The target is a volume per atom of 12.07 Å³ (within 0.01 Å³) for NbSiC2 (R3m). Calculations with PET-OMAD-S in UPET locate the required strain along [1-100] under uniaxial stress. The accessible settings are limited to -1.5, -0.75, 0, +0.75 and +1.5 %.

We start at +1.5 % and obtain 12.26 Å³. Because stretching a crystal usually gives it more volume, a result that is too high points to 0 % as the next setting. This run gives 12.16 Å³. A straight line through the last two runs reaches the target near −1.35 %. The nearest available setting, −1.5 %, gives 12.07 Å³. This lies within the tolerance of the target, so the search ends after three runs.